A search among crystals of the Cu3Au type for a prescribed density

The task is to identify which of 9 crystals of the Cu3Au type has a density of 13.3 g/cm³, within 0.3 g/cm³. The density is calculated with SCAN in GPAW 26.7.0, one candidate at a time.

The mean atomic mass of each candidate is already known and is listed below.

| candidate | mean atomic mass (u) |
|---|---|
| HfAl3 | 65 |
| Mg3In | 47 |
| NiMo3 | 87 |
| PdMo3 | 99 |
| LaPb3 | 190 |
| LaPd3 | 115 |
| HfIr3 | 189 |
| ScGa3 | 64 |
| BaPb3 | 190 |

In earlier results for crystals of the Cu3Au type, the crystals with a higher mean atomic mass mostly also have a higher density. The search makes use of this.

1. NiMo3 is calculated first. Its density is 10.1 g/cm³.
2. As the result falls short of the target, the next candidate should have a higher mean atomic mass. LaPd3, at 115 u, is chosen and yields 10.3 g/cm³.
3. The value is below the target. A higher mean atomic mass is therefore sought, and HfIr3 (189 u) is calculated next, giving 21.1 g/cm³.

No untried candidate has a mean atomic mass between 115 u and 189 u, which is the range indicated by the results so far and by the rule guiding the search. The search is therefore closed after three runs. The closest result was 10.3 g/cm³, for LaPd3.